The goal is a crystal with a minimum optical phonon frequency of 120 cm⁻¹. A deviation of up to 4 cm⁻¹ is accepted. There are 8 crystals of space group P-4m2 to choose from. We calculate them one by one with PBE+D3(BJ) in VASP 6.6.1.

The table below gives the volume per atom of every candidate. These values come from earlier calculations.

| candidate | volume per atom (Å³) |
|---|---|
| CdHgI4 | 40.26 |
| GaAlN2 | 10.96 |
| GaAlAs2 | 22.85 |
| GaInP2 | 22.77 |
| AgInTe2 | 33.44 |
| CdCl2 | 28.41 |
| Al2AsP | 21.45 |
| MgCl2 | 26.16 |

Earlier work on crystals of space group P-4m2 shows a trend. A larger volume per atom mostly comes with a lower minimum optical phonon frequency. The next candidate is chosen with this in mind.

The first candidate is AgInTe2. Its minimum optical phonon frequency comes out at 26 cm⁻¹. Since the result is too low, GaInP2 comes next. Its volume per atom of 22.77 Å³ is smaller. The calculation gives 77 cm⁻¹. A linear estimate from the last two results points to a volume per atom near 13.77 Å³. The closest remaining candidate is GaAlN2 (10.96 Å³). Its result is 251 cm⁻¹. The last two results define a straight line. It meets the target at a volume per atom of about 19.85 Å³. Al2AsP, at 21.45 Å³, is nearest among those left. It yields 115 cm⁻¹. The search ended without a match. The results so far and the search rule place the wanted crystal at a volume per atom between 10.96 Å³ and 21.45 Å³. No untried candidate falls in that range. The closest result was that of Al2AsP, at 115 cm⁻¹.